Here is how I looked for the biaxial strain in the (001) plane that brings the volume per atom of Ge3SnSe2S2 (Pm) to 25.4 Å³, within 0.1 Å³. All runs used optB88-vdW in CP2K. For the setting itself, the options are limited to 0, +0.8, +1.6 and +2.4 %.

Starting at 0 %, the calculation gave 24.8 Å³. With the current value too low, and given that stretching a crystal usually gives it more volume, the sensible next step was +1.6 %. It produced 25.4 Å³. With that, the target of 25.4 Å³ is met within the tolerance, and the search is done.